For Ga4SeS3 (P3m1), we look for the biaxial strain in the (0001) plane at which the band gap comes to 2.104 eV, allowing a deviation of 0.030 eV. Each run uses GLLB-SC in GPAW. Structural relaxation was not part of these runs: it had been done before with PBE+D3(BJ). Calculations are available only at the following settings: -0.75, 0, +0.75 and +1.5 %.

We begin at 0 % and obtain 2.304 eV. So far the value is above the target. A second point at +0.75 % gives 2.086 eV. That value lies close enough to the target of 2.104 eV, and the search stops after two runs.